Calculations with MACE-MPA-0+D3(BJ) (MACE 0.3.16) were run on one candidate after the other to find which of 12 crystals of three elements has a shear modulus of 90.9 GPa, with a tolerance of 3.0 GPa. Listed below is the formation energy for each candidate, as known from earlier calculations.

<table>
<tr><th>candidate</th><th>structure</th><th>formation energy (eV/atom)</th></tr>
<tr><td>CaZrO3</td><td>cubic perovskite</td><td>-3.29</td></tr>
<tr><td>In4SbP3</td><td>P-43m</td><td>-0.11</td></tr>
<tr><td>Mg4Zn3O7</td><td>R-3m</td><td>-2.33</td></tr>
<tr><td>PbGeO3</td><td>R32</td><td>-1.42</td></tr>
<tr><td>CdHg4Te5</td><td>Imm2</td><td>-0.15</td></tr>
<tr><td>Cs3AgO</td><td>P6_3/mmc</td><td>-0.68</td></tr>
<tr><td>Al2AsP</td><td>R3m</td><td>-0.50</td></tr>
<tr><td>Ga2InN3</td><td>Imm2</td><td>-0.41</td></tr>
<tr><td>TiSiO4</td><td>I4_1md</td><td>-3.00</td></tr>
<tr><td>AlAgTe2</td><td>P3m1</td><td>-0.19</td></tr>
<tr><td>MgZnO2</td><td>R-3m</td><td>-2.23</td></tr>
<tr><td>Ga2BP3</td><td>Imm2</td><td>-0.23</td></tr>
</table>

In earlier results for crystals of three elements, a higher formation energy usually came with a lower shear modulus. Candidates were selected with this in mind.

To begin, Ga2InN3 is taken, giving a shear modulus of 77.4 GPa.

Since the value falls short, a candidate with a lower formation energy comes next. That is Cs3AgO (-0.68 eV/atom), which gives 9.1 GPa.

With Cs3AgO, the result departs from the target instead of approaching it, so the formation energy cannot be the only factor. Since the value is below the target, the next choice is TiSiO4, whose formation energy is lower at -3.00 eV/atom. The result is 143.1 GPa.

A straight line through the last two results puts the target at a formation energy of about -2.10 eV/atom. Of the remaining candidates, MgZnO2 comes nearest (-2.23 eV/atom) and gives 84.6 GPa.

From a straight line through the two most recent results, the target corresponds to a formation energy of roughly -2.31 eV/atom. The nearest remaining candidate, Mg4Zn3O7 (-2.33 eV/atom), gives 89.3 GPa.

Hence this crystal is the one being looked for, and no further candidates need to be examined.